Among 11 crystals that contain oxygen, we look for one whose band gap equals 0.87 eV to within 0.20 eV. The band gap is calculated with LDA in SIESTA 5.4.2, one candidate after another.

From earlier calculations we already know the formation energy of each candidate, as listed in the following table.

| candidate | formation energy (eV/atom) |
|---|---|
| Mg2Zn5CdO8 (Cm) | -1.9985 |
| Al2SiO5 (Cmcm) | -3.2760 |
| TaNbO4 (Cmmm) | -3.1097 |
| K8SiSn3O12 (Pm) | -2.0681 |
| ZrO2 (Pca2_1) | -4.0172 |
| LiScZr2O6 (C2/m) | -3.5012 |
| Sc3Zn2InO8 (R-3m) | -2.9771 |
| SrO (rock salt) | -3.2752 |
| KAlC2O6 (R-3) | -2.2516 |
| Sb3O7F (Cmmm) | -1.4915 |
| Al2PbO4 (Ama2) | -2.7588 |

For crystals that contain oxygen, earlier results suggest that the formation energy and the band gap tend to move in opposite directions: a higher formation energy mostly comes with a smaller band gap. This helps us choose among the candidates. For the first candidate, Sc3Zn2InO8, the band gap comes to 3.09 eV. Since the result is too high, K8SiSn3O12 comes next. Its formation energy of -2.0681 eV/atom is higher. The calculation gives 2.37 eV. This is too high, so a crystal with a higher formation energy is chosen next: Sb3O7F, with a formation energy of -1.4915 eV/atom. It gives 0.00 eV. If we draw a straight line through the last two results, the target falls at a formation energy of roughly -1.7032 eV/atom. The closest remaining candidate is Mg2Zn5CdO8, at -1.9985 eV/atom, which yields 0.99 eV. With this result inside the tolerance, we have found the crystal we were looking for.